Screening films that contain tungsten for a chosen density of states near the Fermi level

We are looking among 12 films that contain tungsten for one with a density of states near the Fermi level of 0.430 states/eV per atom, give or take 0.030 states/eV per atom. Each candidate is calculated separately with PBEsol in VASP. The table shows the mean nearest-neighbour distance of every candidate, taken from earlier calculations.

| candidate | crystal structure | film | mean nearest-neighbour distance (Å) |
|---|---|---|---|
| WMo(100) | Cmmm | 7.9 Å | 2.641 |
| WSO(100) | Cmmm | 10.4 Å | 2.076 |
| TaWN2(11-20) | P-6m2 | 8.7 Å | 2.112 |
| TaWO4(110) | I4_1md | 7.4 Å | 1.946 |
| Ru3W(0001) | P6_3/mmc | 4.3 Å | 2.507 |
| TaWMo3(010) | Cm | 6.7 Å | 2.662 |
| WMoSi4(100) | C2/m | 11.7 Å | 2.549 |
| W3Si5Ge(010) | Cm | 9.1 Å | 2.528 |
| TaNbW2O8(010) | Cmm2 | 10.5 Å | 1.957 |
| Ti3WC4(11-20) | R-3m | 7.6 Å | 2.063 |
| HfWCN(11-20) | P3m1 | 5.9 Å | 2.071 |
| TiW4(100) | C2/m | 19.2 Å | 2.647 |

In earlier results for films that contain tungsten, the density of states near the Fermi level was mostly higher where the mean nearest-neighbour distance was larger. This tells us which candidate to try next.

We start with W3Si5Ge(010): 0.543 states/eV per atom. Too high, which points to a smaller mean nearest-neighbour distance. Ru3W(0001), at 2.507 Å, gives 1.121 states/eV per atom. Against the rule of thumb, Ru3W(0001) landed further from the target. The mean nearest-neighbour distance clearly is not the whole story, so we keep going. Since that is too high, we choose TaNbW2O8(010), with a smaller mean nearest-neighbour distance of 1.957 Å, and obtain 0.415 states/eV per atom. The search stops with this crystal, since it is the one we were looking for.